Among 14 bismuth-doped crystals, the one with a change in volume per atom of 5.358 %, within 0.200 %, was sought by calculating one candidate after another with optB88-vdW in CP2K.

The table below lists the distance to the site's neighbours of each candidate, as known from earlier calculations.

```
candidate     crystal structure                                                               defect  mean distance to neighbours (Å)
Cd3Hg2Te3Se2                R3m                                           Bi-doped, cell of 30 atoms                             2.88
WTe2                   P6_3/mmc                                           Bi-doped, cell of 24 atoms                             2.90
Mg2MoN2Cl                 P-6m2                                           Bi-doped, cell of 24 atoms                             2.48
Sr2RuO4                  I4/mmm                                           Bi-doped, cell of 35 atoms                             2.23
ZrTiSe4                    P2/m  Bi-doped, +2.4% biaxial strain in the (100) plane, cell of 24 atoms                             2.89
WTeSe                     P-6m2                                           Bi-doped, cell of 24 atoms                             3.09
Si2GeSn                    P3m1                                           Bi-doped, cell of 32 atoms                             2.78
GeSn                       P3m1                                           Bi-doped, cell of 24 atoms                             2.88
GeSnO4                     Cmmm                                           Bi-doped, cell of 24 atoms                             2.19
SrSc2O4                    Cmcm                                           Bi-doped, cell of 42 atoms                             2.37
HfTiSn2S8                    Cm                                           Bi-doped, cell of 24 atoms                             2.73
Sn5C3                     P-43m                                           Bi-doped, cell of 32 atoms                             2.74
CdPbTeS                     R3m                                           Bi-doped, cell of 28 atoms                             3.09
As2Te3                      P-1                                           Bi-doped, cell of 50 atoms                             3.06
```

The choice of candidates was guided by a trend seen earlier for bismuth-doped crystals: where the distance to the site's neighbours is larger, the change in volume per atom is mostly smaller.

The first calculation, for Bi-doped GeSnO4, gives a change in volume per atom of 7.138 %.

The value is too high, which points to a crystal with a larger distance to the site's neighbours, and Bi-doped SrSc2O4, whose distance to the site's neighbours is 2.37 Å, yields 2.886 %.

A linear estimate based on the last two results suggests a distance to the site's neighbours of about 2.27 Å. The nearest remaining candidate is Bi-doped Sr2RuO4, at 2.23 Å, with a result of 5.281 %.

This crystal meets the target within the tolerance and ends the search.